At which share of Se replaced by S does the ionisation energy of HfSn3Se8 (single layer) reach 6.207 eV, within 0.040 eV? We answer this with PBEsol calculations in VASP. The accessible settings are restricted to 0, 25, 62.5, 75 and 100 %.

We begin at 25 % and obtain 6.068 eV. This is too low, and one run does not show the direction, so a second run follows at 0 %. It gives 5.987 eV. A linear estimate from the last two runs points to about 68 %. We run the nearest setting, 62.5 %, and obtain 6.180 eV. This is within tolerance, and the search ends.